Here we search for the strain along [100] under uniaxial stress that brings the uniaxial stress of SnO2 (rutile) to 1.70 GPa within 0.20 GPa, using PBEsol in GPAW. Our choice is restricted to -1.5, -0.75, +0.75 and +1.5 %, because these are the only settings at which a run can be done.

Our first calculation is at +0.75 %. It gives 0.82 GPa.
So far the result is too low. We know that more stretching needs more tensile stress, and this tells us which side to move to. The next setting is +1.5 %, and it gives 1.71 GPa.
With this, we are within the tolerance of the target, and no further runs are needed.